Screening of crystals that contain silicon for a target maximum zone-centre phonon frequency without LO shift

Calculations with PBEsol in the unnamed plane-wave code are made, candidate by candidate, to find which of 13 crystals that contain silicon reaches a maximum zone-centre phonon frequency without LO shift of 464.9 cm⁻¹ within 30.0 cm⁻¹.

For each candidate, the mean nearest-neighbour distance has been obtained in earlier calculations. The values are as follows.

| candidate | structure | mean nearest-neighbour distance (Å) |
|---|---|---|
| SiGeO4 | Pmn2_1 | 1.813 |
| La2ZnSi | Amm2 | 2.823 |
| Si3SnC4 | P3m1 | 1.908 |
| HfTa3Si2 | Fmm2 | 2.612 |
| CaZnSi2O6 | C2/c | 1.735 |
| TiVSiGe | Pm | 2.508 |
| GaAgSiSe4 | I-4 | 2.356 |
| HfSiO4 | C2/m | 1.749 |
| TaSi | rock salt | 2.551 |
| Hf3SiN4 | Pm-3m | 2.244 |
| VWSi4 | Cmmm | 2.564 |
| Ga2SiS | I-42d | 2.388 |
| PdSi | Pnma | 2.429 |

The choice is guided by earlier results for crystals that contain silicon, in which a larger mean nearest-neighbour distance mostly came with a lower maximum zone-centre phonon frequency without LO shift. Calculation of the first candidate, Si3SnC4, yields 894.2 cm⁻¹. With the result too high, TiVSiGe is calculated next, as its mean nearest-neighbour distance of 2.508 Å is larger. The value obtained is 381.8 cm⁻¹. A straight line through the last two results puts the target at a mean nearest-neighbour distance of about 2.411 Å. Of the remaining candidates, PdSi comes nearest (2.429 Å) and gives 385.1 cm⁻¹. A smaller mean nearest-neighbour distance is sought because the last value is too low. The candidate GaAgSiSe4 (2.356 Å) is taken and gives 414.1 cm⁻¹. By linear estimate, the target corresponds to a mean nearest-neighbour distance of about 2.228 Å. The next candidate is therefore Hf3SiN4, whose mean nearest-neighbour distance is 2.244 Å. It gives 523.9 cm⁻¹. For the target of 464.9 cm⁻¹, the mean nearest-neighbour distance of the wanted crystal is placed between 2.244 Å and 2.356 Å by the results so far and the search rule. No remaining candidate was found in this range. Of the five runs made, the closest result was given by GaAgSiSe4, at 414.1 cm⁻¹.